At which strain along [010] under uniaxial stress does the volume per atom of TiTaVSi6 (P2) reach 13.70 Å³, within 0.01 Å³? I answer this question with PET-MAD-S 1.6 calculations in UPET. The settings at which I am able to carry out runs are 0, +1, +2 and +3 %.

The first run, at 0 %, gives 13.51 Å³. My result is too low at this point. Since stretching a crystal usually gives it more volume, the next setting should be +1 %. It gives 13.60 Å³. If I draw a straight line through the last two results, it meets the target near +2.1 %. I run the closest available setting, +2 %, and obtain 13.69 Å³. That meets the tolerance, and the search is complete.